**Matching a set effective hole mass within crystals of space group Cc**

Which of the 12 crystals of space group Cc reaches an effective hole mass of 0.45 mₑ, within 0.06 mₑ, follows from calculations with r2SCAN in the unnamed code, run for one candidate at a time. For each candidate, the band gap is already known from earlier calculations:

```
candidate    band gap (eV)
ZnSnAsP               0.76
Cd3Se2S               1.18
MgAg2SnTe3S           0.39
MgZn3Se4              2.16
CdSnAsP               0.35
BeCd2Se3              1.78
Hf3Ge3N8              2.88
MgZnTeSe              2.37
ZnCd3HgSe5            0.75
TiGeN2O               2.97
GaCuSeS               0.90
Si2Ge3Sn              0.72
```

The search relies on a trend from earlier results for crystals of space group Cc: where the band gap is larger, the effective hole mass is mostly larger as well. A calculation for MgAg2SnTe3S, the first candidate, gives an effective hole mass of 0.28 mₑ. Since the value lies below the target, the search picks ZnCd3HgSe5, whose band gap of 0.75 eV is larger. It gives 0.19 mₑ. With ZnCd3HgSe5, the result drifts away from the target, so the rule based on the band gap does not hold here. Since the value lies below the target, the search picks Cd3Se2S, whose band gap of 1.18 eV is larger. It gives 0.27 mₑ. By a linear estimate, the target corresponds to a band gap of about 2.15 eV. Of the candidates left, MgZn3Se4 with 2.16 eV comes closest and returns 0.37 mₑ. A straight line through the last two results puts the target at a band gap of about 2.94 eV. Among the remaining candidates, TiGeN2O comes nearest (2.97 eV) and gives 1.93 mₑ. A straight line through the last two results reaches the target at a band gap near 2.20 eV. Nearest among those left is MgZnTeSe (2.37 eV), with a result of 0.44 mₑ. The search ends here, after six runs, with this crystal as the answer.